For MoB (I4_1/amd), which strain along [001] under uniaxial stress brings the volume per atom to 10.300 Å³, within 0.008 Å³? We calculate it with HSE06, using the unnamed plane-wave code. Any run has to use one of 0, +1, +2 and +3 %. Settings in between are not available.

At 0 % the result is 10.138 Å³. So far the result is too low. The physics helps here: stretching a crystal usually gives it more volume. Following that, we run +2 % and obtain 10.245 Å³.

Drawing a line through the last two points puts the target near +3.0 %. We take +3 %, the closest option, and get 10.299 Å³. That is inside the tolerance. No further runs are needed.